To determine the thickness of a film with (11-20) faces at which BN (wurtzite) attains a minimum direct gap of 4.09 eV, within 0.02 eV, a series of LDA calculations was carried out in Quantum ESPRESSO 7.5. Before the calculations, the structures were relaxed with PBE. Only the settings 5.1, 7.7, 10.2 and 12.8 Å can be examined, as the runs are restricted to these values.

The first calculation, at 5.1 Å, gives 3.78 eV. With the first run placed at one end of the range of settings and its result too low, the remaining candidates all lay on one side, and the following run, at 7.7 Å, gave 4.10 eV. The result of 4.10 eV at 7.7 Å lies within the tolerance, and the search ends after two runs.